The search looks among 16 crystals that contain lanthanum for one with a formation energy of -1.246 eV/atom, within 0.100 eV/atom. Each candidate is calculated in turn with MACE-MPA-0 in MACE. The mean nearest-neighbour distance of every candidate is known from earlier calculations. It is listed in the following table.

```
candidate	structure	mean nearest-neighbour distance (Å)
CaLiLaHf3O9	P3m1	2.0826
LaNbAlPbO6	P4_2/mmc	2.1130
La2ScAlO6	C2/m	2.0372
La3Sb5O12	I-43m	2.0664
LaTi2AlO6	Pmn2_1	1.9470
LaLuS3	C2/m	2.7155
LaZrAlPbO6	F-43m	2.1143
La3LuAl4O12	Im-3m	2.0446
La4P2O3	P-6m2	2.5743
LaBiTeO2	I4mm	2.5843
LaSc2BO6	R32	1.8057
LaGeAs	I-4m2	2.8141
LaNbPb2S2O4	Pmm2	2.1907
LaIr3B2	P6/mmm	2.3782
LaAgTeS	P2_1/c	2.6914
LaAlGe	I4_1md	2.7606
```

Earlier results for crystals that contain lanthanum show that those with a larger mean nearest-neighbour distance mostly have a higher formation energy. This trend guided the choice of candidates.

1. The first candidate is CaLiLaHf3O9. Its formation energy is -3.399 eV/atom.
2. The result is too low. The next crystal, LaGeAs, has a larger mean nearest-neighbour distance of 2.8141 Å. It yields -0.807 eV/atom.
3. By a linear estimate, the target lies at a mean nearest-neighbour distance of about 2.6902 Å. The nearest candidate left is LaAgTeS (2.6914 Å). It gives -1.289 eV/atom.

This is the crystal that was looked for. No further crystals were checked.